**Effect of pressure on the mean nearest-neighbour distance of SnS2 (CdI2 type)**

Goal: find the pressure at which SnS2 (CdI2 type) has a mean nearest-neighbour distance of 2.5799 Å, within 0.0005 Å. We use PBE+D3(BJ) calculations in ABINIT 10.8.3. Values are available at 0, 0.5, 1 and 1.5 GPa. Other settings have no entries.

We start at 0 GPa. This gives 2.5838 Å. Because pressure usually brings the atoms closer together, a value that is too high calls for a move to 1 GPa. The run with 1 GPa gives 2.5773 Å. A linear estimate places the target at about 0.60 GPa. So the next run is at 0.5 GPa, which gives 2.5801 Å. The target is met within the tolerance. The search ends after three runs.